For Cu3AuSn4 (C2) I look for the biaxial strain in the (001) plane at which the mean nearest-neighbour distance comes to 2.589 Å, within 0.001 Å, using r2SCAN calculations in the unnamed code. For this question I work with the settings -1, -0.5, 0, +0.5 and +1 % only, because those are the ones at which a run can be done.

At 0 % I obtain 2.604 Å. So far the result is too high, and I know that stretching a crystal usually moves its atoms apart. That points me to -0.5 %. It gives 2.597 Å.

If the value changed linearly, the target would be reached at about -1.07 %. The closest available setting is -1 %. It gives 2.589 Å. The result lies within the tolerance of the target, so I am done after three runs.

For reference, here are all of these runs in the order I carried them out.

```json
[
  {"strain (%)": 0, "mean nearest-neighbour distance (Å)": 2.604},
  {"strain (%)": -0.5, "mean nearest-neighbour distance (Å)": 2.597},
  {"strain (%)": -1, "mean nearest-neighbour distance (Å)": 2.589}
]
```